For Ta3As5 (Pmmm), we seek the pressure that yields a lattice parameter c of 9.394 Å to within 0.020 Å, by means of PET-MAD-S 1.6 calculations in UPET. The settings considered here are limited to 0, 4, 8 and 12 GPa.

At 0 GPa, the first run returns 9.573 Å. The result to date is too high. It is established that pressure usually shortens the lattice parameters, so the search continues with 8 GPa, for which a value of 9.357 Å is obtained. The target lies between the results at 0 GPa and 8 GPa, so the next run is at 4 GPa, which yields 9.458 Å. The target of 9.394 Å is bracketed by the neighbouring settings 4 GPa and 8 GPa, but both results lie outside the tolerance. The best available setting is 8 GPa, which gives 9.357 Å, and a straight-line interpolation puts the target at approximately 6.5 GPa.

The runs described above are listed below in the order in which they were carried out.

| pressure (GPa) | c (Å) |
|---|---|
| 0 | 9.573 |
| 8 | 9.357 |
| 4 | 9.458 |